The question is which of 13 films that contain chlorine has an ionisation energy of 6.0 eV, to within 0.1 eV. The ionisation energy is calculated for one candidate at a time with CP2K at the PBE level. Structural relaxation had been carried out in advance with PBEsol.

Earlier calculations give the band gap of each candidate, as listed in the table below.

```
candidate,crystal structure,film,band gap (eV)
LiAgCl2(10-10),R-3m,6.5 Å,1.389
CuCl(10-10),wurtzite,12.9 Å,1.081
RbK5Cl6(010),C2/m,20.0 Å,4.401
GaCl2(001),Pnna,9.5 Å,3.803
Rb4HCl3(110),P4/mmm,16.2 Å,3.096
Li2BrCl(11-20),P3m1,4.0 Å,5.542
RbCl(001),rock salt,6.5 Å,4.788
Li2HCl(11-20),R-3m,15.0 Å,3.867
NaCl(110),rock salt,15.8 Å,4.348
Cs2TiBr2Cl4(110),Imm2,12.0 Å,1.791
NaLiCl2(110),P4/mmm,13.4 Å,5.441
Si2Ge2Cl(010),–,"13 Å, H-capped, Cl at the surface",0.375
ZnCl2(100),Pna2_1,9.6 Å,3.244
```

In earlier results for films that contain chlorine, the band gaps and ionisation energies have mostly risen together, a larger band gap usually meaning a higher ionisation energy. The selection follows this pattern.

First in line is Cs2TiBr2Cl4(110), with a calculated ionisation energy of 6.2 eV. To lower the result, a candidate with a smaller band gap is needed, and LiAgCl2(10-10) (1.389 eV) is calculated next, giving 6.0 eV. This is the crystal that was sought, and the search ends after two runs.